Calculations with HSE03 in VASP 6.6.1 are used to find a pressure for TiPdGe (half-Heusler). At that setting, the band gap should equal 0.92 eV within 0.01 eV. Before these calculations, all structures were relaxed with PBEsol. Only the settings 0, 5, 10 and 20 GPa can be computed. Values between them are not available.

The first run, at 0 GPa, gives 0.85 eV. The value from the first run is too low. That run used the outermost setting, so nothing lies further in that direction. We therefore turn to 5 GPa, and obtain 0.89 eV.

Drawing a straight line through the last two points, we expect the target near 8.8 GPa. The run at 10 GPa, the nearest setting, gives 0.92 eV. The target of 0.92 eV is thus met. The search required three runs.